## Finding the biaxial strain in the (001) plane that gives Rh (fcc) the c-axis product of resistivity and mean free path we want

At which biaxial strain in the (001) plane does Rh (fcc) reach a c-axis product of resistivity and mean free path of 3.32 ×10⁻¹⁶ Ω m², within 0.01 ×10⁻¹⁶ Ω m²? I worked this out with r2SCAN calculations in the unnamed code. Runs are possible at -1.5, -0.75, +0.75 and +1.5 % and at no setting in between.

At -1.5 %, the first result was 3.07 ×10⁻¹⁶ Ω m². Because the starting run was at the edge of the settings and fell short, the candidates narrowed to one side. Running -0.75 % gave 3.13 ×10⁻¹⁶ Ω m². Going by a straight line through the last two points, about +1.62 % should hit the target. The nearest setting, +1.5 %, gave 3.32 ×10⁻¹⁶ Ω m². Since that falls inside the tolerance, no further runs were needed. In total it took three runs.